# How to find the pressure that gives Si5Ge3C4 (Pm) a wanted mean nearest-neighbour distance

Using LDA in CP2K, we calculate the mean nearest-neighbour distance of Si5Ge3C4 (Pm) at several settings of the pressure, looking for the one that gives 1.8717 Å within 0.0020 Å. Runs are available at 0, 5, 10 and 15 GPa and at no other settings.

To begin, we try 15 GPa. The result is 1.8582 Å. It helps to recall that pressure usually brings the atoms closer together. With the value too low, this points us toward 10 GPa, which gives 1.8721 Å. We are now close enough to the target of 1.8717 Å, and the search is complete after two runs. Exactly 1.8717 Å would come at roughly 10.14 GPa, as interpolation between the runs shows.